Finding the pressure that gives WMoO6 (P4/mmm) the mean nearest-neighbour distance I want

The aim is to locate the pressure for which the mean nearest-neighbour distance of WMoO6 (P4/mmm) comes to 1.8996 Å within 0.0010 Å, using PET-OMat-S in UPET. We can run the calculation at 0, 2.5, 5 and 10 GPa and at no other setting.

The first run, at 10 GPa, gives 1.8858 Å.

At this point the result is too low. We know that pressure usually brings the atoms closer together, so the search moves to 2.5 GPa, and that run gives 1.9068 Å.

Drawing a straight line through the two most recent points puts the target near 5.1 GPa, so the next run is at 5 GPa, the closest setting available, and it yields 1.8994 Å.

That falls within the tolerance, so no further runs are needed.

All of the runs mentioned so far are collected below, in the order in which they were made.

```
pressure (GPa),mean nearest-neighbour distance (Å)
10,1.8858
2.5,1.9068
5,1.8994
```